The aim is to find the biaxial strain in the (11-20) plane that brings the Debye temperature of ZnS (wurtzite) to 348.10 K with a tolerance of 0.40 K. Calculations are carried out at the PBEsol level in Quantum ESPRESSO. The settings considered here are limited to -3, -2, -1 and 0 %.

Starting at 0 %, we obtain 352.63 K. With the extreme setting yielding an excessive value in the first run, the remaining candidates all lie on a single side. The subsequent calculation at -1 % returns 350.87 K. The last two runs, joined by a straight line, indicate a setting of about -2.6 %. The nearest available choice is -3 %, returning 344.11 K. A straight line through the last two runs reaches the target at approximately -1.8 %. The nearest available setting, -2 %, gives 348.10 K. This value meets the target within the tolerance, and no further calculations are required.